This section looks for the biaxial strain in the (010) plane at which the minimum direct gap of Al3GaO6 (Cm) comes to 5.36 eV (to within 0.02 eV). The calculations use r2SCAN in the unnamed plane-wave code. A run may be requested at -4.5, -3, -1.5 and 0 %, but not at any other setting.

We begin at −1.5 %, which gives 5.18 eV. This is below the target. With only one result, the direction is not yet known, so a second run at −4.5 % is needed. It yields 5.36 eV. This is within the tolerance of the target, and the search is complete.